This section determines the thickness of a film with (10-10) faces at which the band gap of HgS (wurtzite) reaches 0.613 eV, within 0.030 eV. The answer is obtained from PBEsol calculations in Quantum ESPRESSO. The available runs are restricted to the settings 3.6, 7.2, 10.8 and 14.4 Å.

The first run, at 14.4 Å, gives 0.249 eV. Because the initial run was made at the extreme setting and its value was too low, the search could continue in one direction only. At 10.8 Å the value is 0.406 eV. The last step brought the result closer without reaching the target. A further step to 7.2 Å gives 0.618 eV. The run at 7.2 Å gives 0.618 eV and thus meets the target of 0.613 eV, after three runs.